**Finding the biaxial strain in the (0001) plane at which Hf5Se8S2 (P-3m1) reaches a target mean nearest-neighbour distance**

We want a mean nearest-neighbour distance of 2.6570 Å for Hf5Se8S2 (P-3m1), within 0.0020 Å. The setting to change is the biaxial strain in the (0001) plane. All runs are PET-OMat-S+D3(BJ) calculations in UPET 0.3.1. Only a fixed set of settings can be used. These are -1.5, 0, +1.5 and +3 %.

Our first calculation is at +1.5 %. It yields 2.6447 Å. From physics we know that stretching a crystal usually moves its atoms apart. The current value is too low, so we move to +3 %. The result is 2.6561 Å. That is within the tolerance, so the search stops here.